At which strain along [100] under uniaxial stress does TiNbV2O8 (Pmmm) attain a uniaxial stress of 4.9 GPa, within 0.5 GPa? The question was addressed by a series of PBE calculations in VASP. Only the settings -1.6, -0.8, +0.8 and +1.6 % can be used for the runs.

Starting at -0.8 % gave -2.4 GPa. As the result is too low and more stretching needs more tensile stress, the search was moved accordingly. With +1.6 %, 4.6 GPa was obtained. This is within the tolerance of the target, and the search was ended after two runs.